Search over biaxial strain in the (001) plane for the wanted maximum zone-centre phonon frequency without LO shift of Si5GeC4 (I-4)

This part of the work searches over biaxial strain in the (001) plane for Si5GeC4 (I-4) until its maximum zone-centre phonon frequency without LO shift matches 759.5 cm⁻¹ to within 2.0 cm⁻¹, using PBE calculations in the unnamed plane-wave code. The available settings are -1, -0.5, 0, +0.5 and +1 %, and nothing in between can be run.

The first run, at 0 %, gives 751.2 cm⁻¹. Since the value is too low and one run can't show the direction, we checked +0.5 % as well, which gives 742.3 cm⁻¹.

The linear estimate from the two most recent runs is about -0.47 %, so we went to the nearest available setting, -0.5 %. That gives 760.3 cm⁻¹. This meets the target of 759.5 cm⁻¹ within the tolerance, and the search is finished.